Question: which of 16 crystals of 5 elements has a Debye temperature of 269.87 K, within 10.00 K? We calculate the Debye temperature with LDA in VASP, one candidate at a time. The mean atomic mass is known for all candidates. Here it is:

| candidate | mean atomic mass (u) |
|---|---|
| BaSr2Al3Si3H3 (R3) | 40.07 |
| Ba6Na2BiSbO12 (R-3) | 63.30 |
| BaSrZrSnO6 (F-43m) | 53.09 |
| BaSrTiSnO6 (Pmm2) | 48.75 |
| YScGaInN4 (P2/m) | 46.80 |
| AlGaIn2Sb2As2 (Pmm2) | 89.96 |
| Ba2ScGaO4F2 (I4/mmm) | 49.13 |
| BaSrHfTiO6 (Pmm2) | 54.73 |
| AlGaIn2Sb3As (Pmm2) | 95.82 |
| AlGaIn2SbAs3 (Pmm2) | 84.11 |
| BaSrZrTiO6 (F-43m) | 46.00 |
| Hf4TiSi2SnO16 (P-4m2) | 49.70 |
| BaSrTiSnO6 (Pmmm) | 48.75 |
| AlGaIn2SbAs3 (Pm) | 84.11 |
| BaSrZrTiO6 (Pmm2) | 46.00 |
| LaScAlBiO6 (R3) | 51.58 |

Earlier results on crystals of 5 elements link the two properties. Where the mean atomic mass is higher, the Debye temperature is mostly lower, and this guides which candidate to try.

1. BaSr2Al3Si3H3 first. Its Debye temperature is 436.11 K.
2. The result is above the target, so we move to a higher mean atomic mass. Ba6Na2BiSbO12 has 63.30 u and gives 345.45 K.
3. Since that is too high, we pick a crystal with a higher mean atomic mass, namely AlGaIn2SbAs3 (Pm) at 84.11 u. It gives 268.77 K.

This is the crystal that was sought, with a value matching 269.87 K.